Goal: find the thickness of a hydrogen-capped film with (10-11) faces at which the band gap of C (R-3) reaches 3.901 eV, within 0.040 eV. We run HSE06@PBE calculations in GPAW. Before these calculations, another method, r2SCAN, relaxes the crystal structures. We can run the calculations only at 3.9, 7.1, 10.2 and 13.4 Å.

We start at 3.9 Å and get 4.542 eV.

The first run sits at an end of the available settings and comes out too high. That leaves settings on one side only. Next is 10.2 Å, which gives 3.876 eV.

The value is close enough to 3.901 eV, so the search closes after two runs.